The question is this. At which strain along [110] under uniaxial stress does the volume per atom of ZnCu2GeSe4 (I-42m) reach 22.29 Å³, within 0.01 Å³? Calculations with HSE06 in the unnamed code will answer it. The choice of setting is limited. A run can be made at 0, +1, +2 and +3 % only.

The search starts at 0 %, which gives 22.11 Å³. So far the result is too low. It is known that stretching a crystal usually gives it more volume. The search therefore moves to +1 %. The value there is 22.21 Å³.

Drawing a straight line through the last two points, we expect the target near +1.8 %. The run at +2 %, the nearest setting, gives 22.30 Å³. The result is close enough to 22.29 Å³. The search is complete after three runs.

The table gives every run from the steps above. Rows follow the order of calculation.

```
strain (%)  volume per atom (Å³)
0                          22.11
1                          22.21
2                          22.30
```